The task is to find the pressure at which BaSn2PbO6 (Pmm2) has a lattice parameter c of 4.1707 Å, within 0.0070 Å. For this, calculations are made with PBE in VASP 6.6.1. Runs are restricted to a fixed set of settings, namely 0, 4, 8 and 16 GPa.

First, the calculation is run at 4 GPa, giving 4.1341 Å. So far the result is too low. It is known that pressure usually shortens the lattice parameters. Accordingly, 0 GPa is tried next, and 4.1755 Å is obtained. The result is close enough to the target, 4.1707 Å, and no further runs are needed. In total, two runs were made.